**Finding the biaxial strain in the (001) plane that gives MgGa4CdO8 (F-43m) a chosen strain normal to the plane**

We want the strain normal to the plane of MgGa4CdO8 (F-43m) to come to −1.1 %, give or take 0.3 %, by changing the biaxial strain in the (001) plane. Each run is a calculation with PBE in VASP. Only the following settings are available for runs: -2, -1, +1 and +2 %.

Starting at −2 %, we find 2.6 %. Here a crystal that is stretched in a plane usually gets thinner across it. With the value so far too high, that places the next run at −1 %, and the result there is 1.3 %. If the value changes linearly, the target lies at about +0.8 %. So we take +1 %, the nearest setting, and find −1.3 %. The value falls within the tolerance, so no further runs are needed. In all, the search took three runs.